This section searches for the share of Al replaced by Ga that brings the mean nearest-neighbour distance of SrAlSiH (P3m1) to 2.1093 Å, within 0.0010 Å. All runs use r2SCAN in the unnamed plane-wave code. Only the settings 0, 25, 50, 75 and 100 % are open to us for calculations.

At 25 %, our first run yields 2.1060 Å. We are below the target but cannot yet tell which way to go, so we run at 50 % as well. This gives 2.1029 Å. We are moving away from the target, so the next run uses 0 %, on the other side, and gives 2.1116 Å. The target of 2.1093 Å lies between the results for 0 % and 25 %, two neighbouring settings, but neither result falls within the tolerance. The closest is 0 %, with 2.1116 Å. A straight line between the two results reaches the target at about 10 %.